Screening zinc vacancies for a target defect formation energy

Which of the 13 zinc vacancies reaches a defect formation energy of 2.59 eV, within 0.10 eV? To answer this, PET-OMat-S calculations in UPET are run for one candidate at a time.

Each candidate's outward shift of the neighbours, known from earlier calculations, appears in the following table.

| candidate | crystal structure | defect | mean outward shift of neighbours (Å) |
|---|---|---|---|
| Zn3Te2Se | P3m1 | Zn vacancy (site 4 of 6), cell of 35 atoms | −0.174 |
| Zn2GeSnN4 | Pc | Zn vacancy (site 2 of 2), cell of 31 atoms | 0.154 |
| ZnHgSe2 | R3m | Zn vacancy, cell of 27 atoms | −0.058 |
| ZnCdSe2 | R3m | Zn vacancy, cell of 27 atoms | −0.033 |
| Zn4Te2SeS | Amm2 | Zn vacancy (next to 2 S and 2 Te), cell of 31 atoms | 0.001 |
| Zn3CdTe4 | P3m1 | Zn vacancy (site 2 of 3), cell of 31 atoms | −0.092 |
| ZnCu2GeS4 | I-42m | Zn vacancy, cell of 31 atoms | −0.104 |
| ZnCdGe2O6 | R3 | Zn vacancy, cell of 39 atoms | 0.111 |
| MgZnO2 | Pmn2_1 | Zn vacancy, +0.8% biaxial strain in the (001) plane, cell of 31 atoms | 0.210 |
| MgZn2CdO4 | Cm | Zn vacancy (site 1 of 2), cell of 31 atoms | 0.204 |
| MgZn4Te5 | R3m | Zn vacancy (site 3 of 4), cell of 29 atoms | −0.092 |
| Zn4Te3S | P-43m | Zn vacancy, cell of 31 atoms | −0.123 |
| Li2ZnCdP2 | R3m | Zn vacancy, cell of 23 atoms | 0.086 |

For zinc vacancies, earlier results point to a link: a larger outward shift of the neighbours usually comes with a higher defect formation energy. The search uses this as a guide.

Starting with the Zn vacancy in MgZn4Te5, the calculation gives 2.22 eV. This is too low, so a crystal with a larger outward shift of the neighbours is next: the Zn vacancy in ZnHgSe2, with −0.058 Å. It gives 2.59 eV. With this result, the crystal sought has been found.